The question is which biaxial strain in the (001) plane brings the in-plane stress of BiVO4 (P4/nbm) to −1.41 GPa, within 0.30 GPa. Calculations with MACE-MPA-0 in MACE answer it. The available settings are limited to -2, -1, +1 and +2 %.

First run, at +1 %: 1.48 GPa. The result so far is too high, and more stretching needs more tensile stress. This points to −1 %, which gives −1.56 GPa. The target was −1.41 GPa. This result is within tolerance, and the search stops here. By interpolation, the value −1.41 GPa is reached at about −0.90 %.